Sought is the one among 13 crystals that contain selenium whose band gap equals 6.11 eV within 0.06 eV. Each candidate is calculated in turn with mBJ using VASP. The crystal structures were relaxed with PBEsol before these calculations. Below, each candidate appears with its known mean atomic mass.

| candidate | structure | mean atomic mass (u) |
|---|---|---|
| Zn2Hg4Te3Se3 | Pm | 129 |
| Hg4TeSeS2 | Pm | 134 |
| Cs4H4Se3SO16 | P1 | 38 |
| OsSnSe | Pmn2_1 | 129 |
| Mn2SeO | P-4m2 | 51 |
| Cd4Te2SeS | I-42m | 102 |
| Y2TeSe2 | I-4m2 | 93 |
| NaLiBi2Se4 | P4mm | 95 |
| Hg2SeS | P3m1 | 128 |
| Ga5CuSe8 | P-42m | 75 |
| Zn3TeSeS | P3m1 | 72 |
| Fe2TeSeS2 | Pm | 64 |
| ZnCdTeSe | P3m1 | 96 |

Guiding the choice is a trend seen in earlier results for crystals that contain selenium: a higher mean atomic mass mostly goes with a smaller band gap.

First comes NaLiBi2Se4, whose band gap comes out as 0.52 eV. This is too low, so a crystal with a lower mean atomic mass comes next: Cs4H4Se3SO16, whose mean atomic mass is 38 u. It gives 6.10 eV. That is close enough to 6.11 eV, so the search stops after two runs.